Solution: the share of Ge replaced by Si needed for a given lattice parameter c of GeSnO4 (I4_1md)

We look for the share of Ge replaced by Si that brings the lattice parameter c of GeSnO4 (I4_1md) to 6.040 Å, allowing a deviation of 0.010 Å. Each run uses PBE in VASP. Runs are possible at 0, 25, 50, 75 and 100 % and at no other setting.

We start at 25 %. The result is 6.097 Å.

The value lies above the target, but from one run we cannot tell which way to move. A run at 50 % gives 6.044 Å. Since this value lies within the tolerance, no further run is needed.